Among 11 crystals of three elements, one with an effective electron mass of 3.186 mₑ, within 0.100 mₑ, was searched for by calculating candidates one by one with AM05 in VASP. All calculations were performed on structures relaxed beforehand with r2SCAN.

Below, the candidates are listed together with their band gap, taken from earlier calculations.

\begin{tabular}{lr}
\hline
candidate & band gap (eV) \\
\hline
CaWO4 (I4\_1/a) & 4.04 \\
Ti2N2O (Cmc2\_1) & 2.08 \\
Mg4Te3S (Cm) & 1.91 \\
WSnO5 (C2) & 2.23 \\
TlAgTe (Pnma) & 0.54 \\
Al3AsP2 (P-4m2) & 1.28 \\
HfWO5 (C2) & 2.38 \\
Ga2HgS4 (I-4) & 1.65 \\
LiCu7O4 (C2/m) & 0.87 \\
Al2HgS4 (I-4) & 2.07 \\
CaMoO4 (I4\_1/a) & 3.38 \\
\hline
\end{tabular}

Earlier results for crystals of three elements show that those with a larger band gap mostly have a larger effective electron mass, and this trend guided the choice of candidates.

1. For TlAgTe, the first candidate, the calculated effective electron mass is 0.177 mₑ.
2. The result falls short of the target. Moving to a larger band gap, we calculated CaMoO4 (3.38 eV) and obtained 2.594 mₑ.
3. Next, CaWO4 was chosen for its larger band gap of 4.04 eV, since the previous value was too low. It yields 3.206 mₑ.

No other candidates were needed, because this crystal meets the target of 3.186 mₑ within the tolerance.